# Tuning the uniaxial stress of BaMnSb2 (I4/mmm) through the strain along [110] under uniaxial stress

We look for the strain along [110] under uniaxial stress that gives BaMnSb2 (I4/mmm) a uniaxial stress of −0.71 GPa, within 0.07 GPa, using SevenNet-0 calculations in SevenNet. The available runs cover -1.5, -0.75, +0.75 and +1.5 % and nothing in between.

We start at +0.75 % and obtain 0.31 GPa. So far the result is too high, and more stretching needs more tensile stress. That points the search toward −0.75 %, where the value becomes −0.36 GPa. Treating the change between the last two runs as linear, we expect the target near −1.53 %. The run at −1.5 %, the nearest available, gives −0.73 GPa. With the target reached within the tolerance, no further runs are needed. In total the search took three runs.